Question: at which share of Sn replaced by Ge does the density of Sn (diamond) reach 5.21 g/cm³, within 0.01 g/cm³? We answer it with calculations using CHGNet 0.3.0 in the chgnet package. The available settings are 0, 12.5, 62.5, 87.5 and 100 %. There are no runs at any other setting.

First run, at 87.5 %: 5.13 g/cm³.

62.5 % next, since the result is too low and a single run shows no direction. It gives 5.21 g/cm³.

Inside the tolerance. The search finishes after two runs.